Here the search runs over 15 crystals of space group P3m1, seeking a shear modulus of 4.6 GPa within 0.9 GPa. We compute one candidate at a time, with SevenNet-l3i5+D3(BJ) in SevenNet.

The following table collects the mean nearest-neighbour distance of the candidates, as found in earlier calculations.

| candidate | mean nearest-neighbour distance (Å) |
|---|---|
| Ga4Se3S | 2.4366 |
| In4Se3S | 2.6254 |
| TiSnSe3S | 2.5970 |
| CdHgS2 | 2.5501 |
| W2Mo2SeS7 | 2.4176 |
| Cd3Hg3Se5S | 2.6389 |
| LaAgTeO | 2.4390 |
| ZnPb2I6 | 3.1127 |
| MgZn2Cd3Te6 | 2.7421 |
| LuYO3 | 2.2395 |
| Sn2I3Br | 3.1181 |
| TiSnSe2S2 | 2.5499 |
| AlIn2Sb3 | 2.7439 |
| Zn2PBr | 2.3763 |
| MgCd3Te2Se2 | 2.6977 |

In earlier results for crystals of space group P3m1, candidates with a larger mean nearest-neighbour distance have mostly had a lower shear modulus, which points the search in a useful direction. The search begins with TiSnSe2S2, which gives 18.3 GPa. To bring the value down, we pick MgZn2Cd3Te6, whose mean nearest-neighbour distance of 2.7421 Å is larger. This yields 12.2 GPa. That is too high, so next we take a crystal with a larger mean nearest-neighbour distance: ZnPb2I6, whose mean nearest-neighbour distance is 3.1127 Å. It gives 3.8 GPa. Since the result lies within the tolerance, this is the crystal sought and no further candidates need checking.